Using VASP and PBEsol, we look for the biaxial strain in the (001) plane at which the calculated volume per atom of Ba2CuAg3O4 (C2/m) equals 17.327 Å³, allowing a deviation of 0.030 Å³. You are limited to the settings -1.2, 0, +1.2 and +2.4 %, and no runs can be made at values in between.

A first run at 0 % gives a value of 17.491 Å³.

Our current result is too high, and we know that stretching a crystal usually gives it more volume. This tells us which side of the range to search, and the next run, with -1.2 %, gives 17.308 Å³.

That meets the target of 17.327 Å³: at -1.2 % the value is 17.308 Å³, and the search ends after two runs.